# Finding the biaxial strain in the (0001) plane that gives Mg4Zn4Se3S5 (R3m) a target effective hole mass

This search asks which biaxial strain in the (0001) plane gives Mg4Zn4Se3S5 (R3m) an effective hole mass of 0.502 mₑ, within 0.020 mₑ. The calculations are done with PBEsol in SIESTA. Runs can be done at -3, -2, -1 and 0 %, but not at any setting in between or beyond.

At 0 %, the first result is 0.451 mₑ. The first run used the setting at one end of the range, and its value came out too low. That leaves only settings on one side, so the next run uses −2 %. It gives 0.597 mₑ. A linear estimate from the last two runs points to about −0.7 %. We use −1 %, the nearest setting we can run, and obtain 0.536 mₑ. Between −1 % and 0 %, two neighbouring settings, the result crosses the target of 0.502 mₑ, yet neither result is close enough to count. The best we can offer is −1 %, which gives 0.536 mₑ. Linear interpolation places the target near −0.6 %.